For SiC (P3m1), we search for the biaxial strain in the (11-20) plane that yields a volume per atom of 10.35 Å³, allowing a deviation of 0.03 Å³. Each trial is a calculation with PBEsol in VASP. The settings available for the runs are limited to -2, -1, 0, +1 and +2 %.

The first run, at −1 %, gives 10.18 Å³.

The result up to this point is too low. It is known that stretching a crystal usually gives it more volume, so the setting has to be shifted accordingly, and with 0 % the calculation gives 10.35 Å³.

Since this is within the tolerance, no further runs are needed, and the search ends after two runs.